Density of Sn3TeSe5 (R3) as a function of biaxial strain in the (0001) plane

Question: at which biaxial strain in the (0001) plane does the density of Sn3TeSe5 (R3) reach 5.82 g/cm³, within 0.01 g/cm³? Calculations with r2SCAN+rVV10 in the unnamed code answer it. The set of possible settings is fixed. It consists of -1.5, -0.75, 0, +0.75 and +1.5 %.

At 0 %, the first run gives 5.90 g/cm³. Because stretching a crystal usually lowers its density and the current value is too high, the next setting to try is +0.75 %. This yields 5.86 g/cm³.

Draw a straight line through the last two results. It meets the target at roughly +1.50 %. Next run: +1.5 %, giving 5.82 g/cm³. The result is close enough to the target 5.82 g/cm³. No further run is needed.

All runs are collected below. They appear in the order in which they were made.

| strain (%) | density (g/cm³) |
|---|---|
| 0 | 5.90 |
| 0.75 | 5.86 |
| 1.5 | 5.82 |